**Picking a crystal by band gap from among crystals that contain oxygen**

Our goal is to find, among 12 crystals that contain oxygen, a crystal with a band gap of 9.06 eV, to within 0.05 eV. The band gap is calculated with r2SCAN0 in the unnamed code, one candidate at a time. The crystal structures were relaxed beforehand with PBEsol, and these calculations start from those structures.

The table below gives the mean atomic mass of each candidate, which we know in advance.

| candidate | structure | mean atomic mass (u) |
|---|---|---|
| BaZr2GeO6 | Pmm2 | 48.84 |
| LaAl2BiO6 | I-42m | 49.78 |
| Sr2ZrTiO6 | Fm-3m | 41.03 |
| Ba2HfTiO6 | Amm2 | 59.70 |
| ScAlGaInO6 | R3 | 35.25 |
| SnSiO4 | P2_1 | 35.13 |
| ZrHfTi2O8 | Pm | 41.12 |
| Li3PO4 | Pmn2_1 | 14.47 |
| Ba2TiSnO6 | Amm2 | 53.72 |
| LuScZr2O7 | Imma | 46.76 |
| Sc2GaInO6 | R3 | 37.04 |
| BaSrHfSnO6 | P4/nmm | 61.81 |

We can use a trend from earlier results: among crystals that contain oxygen, when the mean atomic mass goes up, the band gap mostly goes down. So when the band gap should be smaller, we pick a candidate whose mean atomic mass is higher.

1. We begin with Ba2HfTiO6. The calculation gives 5.38 eV.
2. With the value below the target, Li3PO4 is tried next for its lower mean atomic mass of 14.47 u. The result is 9.08 eV.

This is the one, so we stop the search here.